We have 11 crystals that contain cadmium and want the one whose Young's modulus is 177 GPa, give or take 5 GPa. Using MACE-MPA-0 in MACE, we compute the Young's modulus candidate by candidate.

Here is the formation energy for each candidate, taken from earlier calculations.

\begin{tabular}{lr}
\hline
candidate & formation energy (eV/atom) \\
\hline
TiCdB2O6 (R-3) & -2.51 \\
PrCd3 (Fm-3m) & -0.32 \\
Mg2ZnCdO4 (P4/mmm) & -1.96 \\
Mg4ZnCdO6 (P1) & -2.29 \\
ZnCdRh4O8 (F-43m) & -1.00 \\
BeCdO2 (Pmn2\_1) & -1.86 \\
ZnCdHgTe3 (P3m1) & -0.37 \\
ZnCdO2 (P4/mmm) & -1.20 \\
CaZn10Cd (P6/mmm) & -0.07 \\
CdCu2SnSeS3 (Cm) & -0.41 \\
GaCd2Ni3 (P4/mmm) & -0.12 \\
\hline
\end{tabular}

Among crystals that contain cadmium, a higher formation energy mostly goes with a lower Young's modulus, according to earlier results. That helps us pick the next candidate.

Starting with ZnCdRh4O8, we get 116 GPa. Below the target, so we choose Mg2ZnCdO4, whose formation energy of −1.96 eV/atom is lower, and obtain 178 GPa. Close enough to 177 GPa. This crystal is the one we were after.